Which of the crystals that contain sodium has the wanted band gap

Among 13 crystals that contain sodium, I looked for one with a band gap of 1.5 eV, within 0.1 eV. I calculated the band gap with HSE06@PBE in GPAW, one candidate at a time. I took the crystal structures as relaxed with r2SCAN and did not relax them again. The mean atomic mass of each candidate was already known. I list it below.

```json
[
  {"candidate": "Na2S3 (Cmc2_1)", "mean atomic mass (u)": 28},
  {"candidate": "NaLiO2 (P6_3/mmc)", "mean atomic mass (u)": 15},
  {"candidate": "BaNaHfNbO6 (F-43m)", "mean atomic mass (u)": 53},
  {"candidate": "NaLiBi2O6 (R32)", "mean atomic mass (u)": 54},
  {"candidate": "Na6ZnSe4 (P6_3mc)", "mean atomic mass (u)": 47},
  {"candidate": "NaHO (P2_1/m)", "mean atomic mass (u)": 13},
  {"candidate": "Rb3NaH4 (C2)", "mean atomic mass (u)": 35},
  {"candidate": "Na6AsPO8 (P23)", "mean atomic mass (u)": 23},
  {"candidate": "NaNbO3 (R3c)", "mean atomic mass (u)": 33},
  {"candidate": "Cs3NaH4 (Pmmm)", "mean atomic mass (u)": 53},
  {"candidate": "K3NaTe2O6 (P-3)", "mean atomic mass (u)": 41},
  {"candidate": "NaBiF6 (Fm-3m)", "mean atomic mass (u)": 43},
  {"candidate": "Na2H3CO4F (P2_1/m)", "mean atomic mass (u)": 13}
]
```

For crystals that contain sodium, the earlier data suggest a pattern: the mean atomic mass and the band gap mostly move in opposite directions. So when I needed a smaller band gap, I looked at candidates with a higher mean atomic mass. I started with Na2H3CO4F, whose band gap came out as 7.2 eV. The result was above the target, so the next run was NaLiBi2O6, with its higher mean atomic mass of 54 u. It gave 1.5 eV. Since this result is within the tolerance, I stopped here. This is the crystal the search was for.